A target mean nearest-neighbour distance for GeSnO4 (Cmmm): search over the strain along [010] under uniaxial stress

The mean nearest-neighbour distance of GeSnO4 (Cmmm) is to be brought to 1.938 Å, within 0.001 Å. The required strain along [010] under uniaxial stress is found by runs with PBEsol, done in GPAW 26.7.0. Calculations can be carried out at -1.2, 0, +1.2 and +2.4 %, and at no other settings.

First, +1.2 % is tried. It gives 1.935 Å. +2.4 % is chosen next. The reason is that the current value is too low and stretching a crystal usually moves its atoms apart. The run at +2.4 % gives 1.938 Å. With this, the tolerance is met after two runs. No further runs are made.